At which strain along [010] under uniaxial stress does the uniaxial stress of MgZn7O8 (Pm) reach -1.626 GPa, within 0.200 GPa? Calculations with rigid-ion Morse in LAMMPS answer this. Only the settings -1.6, -0.8, +0.8 and +1.6 % are available for a run, and the search stays within them.

A first run at +1.6 % returns 1.537 GPa. So far the value is too high. We know that more stretching needs more tensile stress. This points to -0.8 % as the next setting, and it yields -0.849 GPa. The last two runs, joined by a straight line, point to about -1.58 %. At -1.6 %, the nearest available setting, we find -1.743 GPa. The search ends here, since the result matches -1.626 GPa within the tolerance.